To locate the biaxial strain in the (001) plane at which NiCu2Sn (Amm2) attains a strain normal to the plane of 1.820 % within 0.300 %, we performed PET-OMat-S calculations in UPET 0.3.1 at several settings. Only the settings -2, -1, +1 and +2 % are admissible in the runs, which means that the search proceeds over these values alone.

At -2 %, the starting point of the search, the result is 2.640 %.

As the current result is too high and a crystal that is stretched in a plane usually gets thinner across it, the search continues on the side this indicates, with +1 %. That run gives -1.046 %.

A straight line through the last two runs reaches the target at about -1.3 %. The nearest available setting is -1 %, and there the calculation gives 1.205 %.

Since -2 % and -1 % are adjacent settings whose results bracket the target of 1.820 %, and neither result falls within the tolerance, the search closes without success. The best available choice is -1 %, at 1.205 %, and the straight line joining the two results meets the target at about -1.4 %.